The task is to find a crystal with a surface energy of 2.95 J/m², within 0.08 J/m², among 12 films with (110) faces that contain molybdenum. The surface energy of each candidate is computed separately with PET-OMat-S in UPET. For each candidate, the mean nearest-neighbour distance from earlier calculations is:

| candidate | crystal structure | film | mean nearest-neighbour distance (Å) |
|---|---|---|---|
| Mo(110) | bcc | 8.8 Å | 2.651 |
| MoAs2(110) | C2/m | 9.1 Å | 2.554 |
| WMo2(110) | I4/mmm | 11.1 Å | 2.675 |
| MoB4(110) | Immm | 5.1 Å | 1.797 |
| ZrMoSi(110) | Fmmm | 8.8 Å | 2.610 |
| TiNb2Mo3(110) | P4/mmm | 4.5 Å | 2.579 |
| Ba2ZnMoO6(110) | Fm-3m | 5.8 Å | 2.071 |
| Nb3Co2Mo(110) | Fmm2 | 4.2 Å | 2.435 |
| RuMoSi(110) | half-Heusler | 6.1 Å | 2.446 |
| Ru2Mo(110) | C2/m | 5.2 Å | 2.532 |
| TiNi4Mo(110) | C2/m | 10.1 Å | 2.475 |
| WMo3(110) | Cmme | 6.5 Å | 2.592 |

In earlier results for films with (110) faces that contain molybdenum, crystals with a larger mean nearest-neighbour distance mostly have a higher surface energy. This rule, which applies to films with (110) faces that contain molybdenum, directs the search.

The first candidate is MoB4(110). Its surface energy comes out as 1.69 J/m². This is too low, so a crystal with a larger mean nearest-neighbour distance is tried next: Ba2ZnMoO6(110), whose mean nearest-neighbour distance is 2.071 Å. It gives 0.64 J/m². Contrary to the expected trend, Ba2ZnMoO6(110) lies further from the target. The mean nearest-neighbour distance alone does not decide the outcome, and we proceed. Since the result is too low, the next candidate should have a larger mean nearest-neighbour distance. We choose WMo2(110), with 2.675 Å, and obtain 2.94 J/m². This is the required crystal. The search took three runs.